The target is a uniaxial stress of −5.814 GPa for CsW3O9 (P6/mmm), within 0.600 GPa. The setting to vary is the strain along [0001] under uniaxial stress. Each run uses PBEsol in VASP 6.6.1. The available settings are -1, -0.5, +0.5 and +1 %, and no others.

First run: +0.5 %. Result: 2.743 GPa. The current value is too high. Physics tells us that more stretching needs more tensile stress. This points to −1 %, which gives −5.928 GPa. The value lies within the tolerance, so we stop.